## Searching crystals of space group Pm-3m for a target maximum zone-centre phonon frequency without LO shift

The goal is a maximum zone-centre phonon frequency without LO shift of 197.93 cm⁻¹, within 20.00 cm⁻¹, among 12 crystals of space group Pm-3m. Each candidate is calculated in turn, using PET-OMAD-S in UPET. From earlier calculations, the mean nearest-neighbour distance of every candidate is already known:

```
candidate  mean nearest-neighbour distance (Å)
Sc3GaPb                                   2.71
Lu3TlC                                    2.56
Ta3AlC                                    2.29
YRh3C                                     2.23
La3InN                                    2.76
Ti4CN3                                    2.11
ZrW3N4                                    2.18
Hf4CN3                                    2.26
TaO                                       2.09
Y3TlC                                     2.63
Zr4CN3                                    2.29
SrB6                                      1.89
```

The choice is guided by earlier results for crystals of space group Pm-3m: where the mean nearest-neighbour distance is larger, the maximum zone-centre phonon frequency without LO shift is mostly lower.

Starting from Ta3AlC, the calculated maximum zone-centre phonon frequency without LO shift is 756.48 cm⁻¹. With the result too high, we turn to La3InN, which has a larger mean nearest-neighbour distance (2.76 Å). Result: 185.06 cm⁻¹. This crystal is the one sought, so the search ends after two runs.